To find the pressure giving Zr (hcp) a Drude plasma energy of 4.120 eV (tolerance 0.009 eV), a series of r2SCAN calculations was run in the unnamed plane-wave code. Only the settings 0, 2, 4 and 6 GPa can be run.

A first calculation at 6 GPa yields 4.261 eV.

Run 1 was made at an extreme setting. Its result exceeds the target, which leaves the settings on one side as the only candidates. 2 GPa follows and yields 4.125 eV. The deviation from the target is within the tolerance, which ends the search.